We determine the biaxial strain in the (0001) plane at which the volume per atom of Mo2TeSeS2 (P3m1) reaches 20.45 Å³ to within 0.03 Å³, using PBE+rVV10L calculations in VASP 6.6.1. Runs are available exclusively at -0.5, 0, +0.5 and +1 %, and no intermediate settings were examined.

The first calculation, at 0 %, gives 20.52 Å³. The result to date is too high. It is established that stretching a crystal usually gives it more volume, so the search continues with -0.5 %, for which a value of 20.36 Å³ is obtained. No admissible setting is found: -0.5 % and 0 % are neighbouring settings whose results bracket 20.45 Å³, but neither lies within the tolerance. The nearest result, 20.52 Å³, is obtained with 0 %, and a straight line between the two results reaches the target at about -0.22 %.